The question is this. Which of 10 crystals of space group P-3m1 has a Debye temperature of 438.48 K, within 5.00 K? The Debye temperature is calculated for one candidate at a time, with EAM in LAMMPS. Each candidate's volume per atom is available from earlier calculations. These values appear in the table that follows.

| candidate | volume per atom (Å³) |
|---|---|
| NiCu2Ag | 13.36 |
| Fe8CoNi3 | 11.43 |
| Ta4W5 | 16.69 |
| Fe2Ni9Pt | 11.07 |
| Fe5Pd | 12.48 |
| Co2NiCu3 | 11.44 |
| CoNi2 | 10.98 |
| FeMo2 | 14.39 |
| NiPd | 13.15 |
| Fe8Ni3Cu | 11.53 |

We draw on earlier results for crystals of space group P-3m1. In these, a larger volume per atom usually comes with a lower Debye temperature. The search is guided accordingly.

1. A first calculation, for Fe8Ni3Cu, gives a Debye temperature of 321.89 K.
2. This is too low. The next candidate should have a smaller volume per atom. We take CoNi2, with a volume per atom of 10.98 Å³. It gives 442.57 K.

This is the crystal we were looking for.